We now seek, among 8 crystals of space group Pmm2 that contain sulfur, a crystal with a longitudinal speed of sound of 3.56 km/s, allowing 0.06 km/s. The longitudinal speed of sound is obtained with PET-MAD-S 1.6+D3(BJ) in UPET 0.3.1 for one candidate after another. The following table gives, for each candidate, the mean nearest-neighbour distance obtained in earlier calculations.

| candidate | mean nearest-neighbour distance (Å) |
|---|---|
| Mg3HgSe2S2 | 2.49 |
| Cd2Hg2SeS3 | 2.56 |
| Be3HgSe2S2 | 2.21 |
| Zn3HgSe2S2 | 2.40 |
| Cd3HgSe2S2 | 2.57 |
| Zn2Cd2SeS3 | 2.42 |
| Mg2Cd2SeS3 | 2.49 |
| Be2Cd2SeS3 | 2.30 |

Among crystals of space group Pmm2 that contain sulfur, a larger mean nearest-neighbour distance has mostly gone together with a lower longitudinal speed of sound in earlier results, and the search makes use of this.

The search starts with Zn2Cd2SeS3. Its longitudinal speed of sound is 4.43 km/s. Since the value is too high, the next candidate is Cd3HgSe2S2, with a larger mean nearest-neighbour distance of 2.57 Å. Its result is 3.54 km/s. This crystal is therefore the one we were looking for.